The target is a Debye temperature of 285.23 K, with a tolerance of 10.00 K, among 10 crystals of space group I-4 that contain sulfur. Each candidate is calculated in turn with PET-OMat-S in UPET 0.3.1. Listed below is the mean nearest-neighbour distance of the candidates, as found in earlier calculations.

\begin{tabular}{lr}
\hline
candidate & mean nearest-neighbour distance (Å) \\
\hline
SiGeS4 & 2.1652 \\
In2HgS4 & 2.5171 \\
BeSO4 & 1.5066 \\
Al4SeC2S & 2.0923 \\
BeAg2SnS4 & 2.2782 \\
Li2InBS4 & 2.1440 \\
MgZnCd2S4 & 2.4322 \\
Al2CuAgS4 & 2.3180 \\
HfZnCu2S4 & 2.3396 \\
ZnAlCdAgS4 & 2.3613 \\
\hline
\end{tabular}

The choice of candidates follows a pattern seen in earlier results for crystals of space group I-4 that contain sulfur: a larger mean nearest-neighbour distance mostly comes with a lower Debye temperature.

The search begins with BeSO4, which gives 567.16 K.

Since the value is above the target, a candidate with a larger mean nearest-neighbour distance is chosen: Al4SeC2S, at 2.0923 Å. Its result is 599.57 K.

The result for Al4SeC2S moved away from the target, against the rule of thumb, so mean nearest-neighbour distance is not all that counts. The search goes on. With the result too high, In2HgS4 follows, having a larger mean nearest-neighbour distance of 2.5171 Å. It gives 196.61 K.

By a linear estimate from the last two results, the target corresponds to a mean nearest-neighbour distance of about 2.4237 Å. Among those left, MgZnCd2S4 is nearest with 2.4322 Å. It gives 274.15 K.

A linear estimate from the last two results gives a mean nearest-neighbour distance of about 2.4201 Å. With 2.3613 Å, ZnAlCdAgS4 is the closest of the remaining crystals, and it yields 283.41 K.

That makes it the crystal sought, and the search stops after five runs.